# Adjusting share of S replaced by Se to reach a set lattice parameter a in MgS (rock salt)

The aim was to find the share of S replaced by Se at which the lattice parameter a of MgS (rock salt) reached 5.51 Å, within 0.01 Å. Calculations with PET-OMat-S in UPET were used to answer this. Only the settings 0, 50, 75 and 100 % were available for the runs.

The search began at 50 %, which gave 5.37 Å. The value was below the target. Since one run gave no direction, a second run followed at 100 %, giving 5.51 Å. This value was accepted as within the tolerance, which ended the search.